# Matching a wanted mean nearest-neighbour distance in ZnHg4Se5 (R3m) by changing the strain along [0001] under uniaxial stress

For ZnHg4Se5 (R3m), I look for the strain along [0001] under uniaxial stress at which the mean nearest-neighbour distance comes to 2.567 Å, within 0.001 Å, using Stillinger-Weber in LAMMPS 22 Jul 2025. I can run the calculations at -2, -1, 0, +1 and +2 % and at no other settings.

I start at 0 % and get 2.572 Å. So far the value comes out too high. I choose −1 % next because stretching a crystal usually moves its atoms apart, and it gives 2.569 Å. A straight line through the last two runs reaches the target at about −1.7 %. The nearest setting available is −2 %, and it gives 2.566 Å. This meets the target 2.567 Å within the tolerance, so no further runs are needed.

Here are all of those runs in one table, in the order I made them.

| strain (%) | mean nearest-neighbour distance (Å) |
|---|---|
| 0 | 2.572 |
| −1 | 2.569 |
| −2 | 2.566 |